I was looking for one among 10 films with (110) faces that contain copper with a work function of 4.083 eV, to within 0.030 eV. Each candidate was calculated in turn in Quantum ESPRESSO 7.5 using PBEsol.

The table below lists the mean nearest-neighbour distance of each candidate, taken from earlier calculations.

```
candidate       crystal structure                     film  mean nearest-neighbour distance (Å)
ScZrCu2(110)               P4/mmm                    9.0 Å                                2.640
Cu(110)                       fcc                   10.1 Å                                2.473
AlCu(110)                  P4/mmm                    3.9 Å                                2.536
Al2CoCu(110)               P4/mmm                    8.0 Å                                2.430
ZnNi2Cu(110)              Heusler                    4.0 Å                                2.407
Ni3Cu2(110)                I4/mmm                    7.0 Å                                2.409
Al2NiCu(110)               P4/mmm                    8.2 Å                                2.462
HfTiCuRu(110)                P4mm                    4.4 Å                                2.490
Al5In2Cu7(110)                  –  14 Å, In at the surface                                2.549
ScInCu2(110)              Heusler                    6.7 Å                                2.703
```

I relied on a trend seen in earlier results for films with (110) faces that contain copper: a larger mean nearest-neighbour distance mostly came with a smaller work function.

My first pick was ZnNi2Cu(110), with a result of 4.857 eV.

That was too high, so I took a crystal with a larger mean nearest-neighbour distance next: Al5In2Cu7(110), with a mean nearest-neighbour distance of 2.549 Å. It gave 4.084 eV.

The result was within the tolerance, so the search among the crystals ended here after two runs.